Which of 9 crystals that contain aluminium has an elastic constant C12 of 66.5 GPa within 5.0 GPa? Candidates calculated in turn with SevenNet-l3i5+D3(BJ) using SevenNet. Mean nearest-neighbour distance for each candidate, from earlier calculations:

| candidate | mean nearest-neighbour distance (Å) |
|---|---|
| AlInAs2 (I-42d) | 2.510 |
| Ca2TaAlO6 (P4/mmm) | 2.039 |
| AlCu2BSe4 (I-4) | 2.199 |
| Al4As3P (P3m1) | 2.410 |
| AlInP2 (I-42d) | 2.414 |
| YAlN2 (P-6m2) | 2.149 |
| AlIn2Sb3 (P3m1) | 2.744 |
| Al3In2P5 (R3m) | 2.401 |
| YSc2AlO6 (R32) | 1.944 |

Guide for the search: in earlier results for crystals that contain aluminium, elastic constant C12 mostly falls as mean nearest-neighbour distance rises, a larger mean nearest-neighbour distance going with a lower elastic constant C12. Start with YSc2AlO6: 173.5 GPa. Too high, so the search moves to a larger mean nearest-neighbour distance. AlInAs2, with 2.510 Å, gives 48.4 GPa. A line through the last two points gives mean nearest-neighbour distance near 2.428 Å. AlInP2, at 2.414 Å, is nearest. Result 54.0 GPa. From the last two results, linearly, target at mean nearest-neighbour distance ≈ 2.200 Å. AlCu2BSe4 comes closest with 2.199 Å and gives 62.2 GPa. This crystal fits. No further candidates checked.